The aim is to find the pressure at which ReWS4 (P-6m2) has a lattice parameter c of 11.816 Å, to within 0.020 Å. Calculations were performed with rev-vdW-DF2 using VASP 6.6.1. The search is restricted to the computed settings, namely 0, 1, 2, 3 and 4 GPa.

A first calculation at 0 GPa gives 12.207 Å. As pressure usually shortens the lattice parameters, and the value obtained so far was too high, the search continued with 2 GPa. The result was 11.972 Å.

From the last two points, a linear estimate puts the target at roughly 3.3 GPa. The nearest setting is 3 GPa, where the result is 11.884 Å. On a straight line through the last two results, the target lies at approximately 3.8 GPa. At 4 GPa, the closest available setting, the value is 11.805 Å. With this result the target of 11.816 Å is met within the tolerance, and the search ends.